The question addressed here is which of 15 crystals that contain silicon has a maximum zone-centre phonon frequency without LO shift of 783 cm⁻¹, within 20 cm⁻¹. The maximum zone-centre phonon frequency without LO shift is calculated with MACE-MPA-0 in MACE 0.3.16 for one candidate at a time.

The mean nearest-neighbour distance of each candidate, known from earlier calculations, is listed in the following table.

```
candidate	mean nearest-neighbour distance (Å)
TaMoSi2Ge2 (Amm2)	2.665
TiNi3Si3Ge (Pm)	2.370
CoAuSiGe (Pmn2_1)	2.405
Ti4Ni3PdSi4 (Pm)	2.418
Hf2CoPt3Si4 (C222)	2.440
Nb3Cr3Si2 (R32)	2.480
Zr2NiPtSi2 (P2_1/m)	2.516
HfNbSi2 (Pmmn)	2.629
TiNi4Si3 (R3)	2.369
SiSnSb2 (P4/mmm)	3.078
Ti2SiPb3O9 (P4/mmm)	2.074
LaFePtSi2 (I-4m2)	2.567
HfSi2Ge3N8 (Pm)	1.799
Co2PdSi6 (Immm)	2.342
Cu2Si (P-62m)	2.498
```

Among crystals that contain silicon, a larger mean nearest-neighbour distance has mostly gone together with a lower maximum zone-centre phonon frequency without LO shift in earlier results, which provides a guide for the search. The first candidate is HfSi2Ge3N8, and its maximum zone-centre phonon frequency without LO shift is calculated to be 860 cm⁻¹. The result lies above the target, so the next candidate should have a larger mean nearest-neighbour distance. This is Ti2SiPb3O9, whose mean nearest-neighbour distance is 2.074 Å, and it yields 793 cm⁻¹. With this result, the crystal in question is identified as the one that was sought, after two runs in total.